## Searching crystals that contain boron for the desired formation energy

Which of 8 crystals that contain boron has a formation energy of -0.479 eV/atom, within 0.030 eV/atom? The candidates were calculated one at a time with PBE in Quantum ESPRESSO 7.5 to answer this. The table below lists the volume per atom of each candidate, as known from earlier calculations.

| candidate | volume per atom (Å³) |
|---|---|
| Sr2MgB2O6 (C2/m) | 11.69 |
| InBSbP (R3m) | 22.30 |
| NbGe2B (R3m) | 15.58 |
| B3PN2 (I-4m2) | 7.73 |
| InBAsP (P3m1) | 18.58 |
| Hf3VB4 (Pm) | 12.10 |
| B3BiSbAs (P3m1) | 17.71 |
| Mg2HfB6 (R-3m) | 9.77 |

For crystals that contain boron, previous results indicate that the formation energy is mostly higher when the volume per atom is larger, and the search made use of this.

1. The first candidate is Mg2HfB6, whose formation energy comes out as -0.357 eV/atom.
2. The value is too high, which points to a crystal with a smaller volume per atom, and B3PN2, whose volume per atom is 7.73 Å³, yields -0.494 eV/atom.

The search closes with B3PN2, whose value of -0.494 eV/atom meets the target of -0.479 eV/atom, after two runs.